At which biaxial strain in the (10-10) plane does the strain normal to the plane of Ga3AlN4 (P3m1) come to -1.5 %, within 0.2 %? This was answered with PBEsol calculations in VASP. Runs were possible only at -2.4, -1.2, +1.2 and +2.4 %.

At +1.2 %, the first run gave -0.7 %. The last value came out too high. As a crystal that is stretched in a plane usually gets thinner across it, the appropriate side was clear, and +2.4 % produced -1.4 %. As this lay within the tolerance, the search stopped here, having used two runs.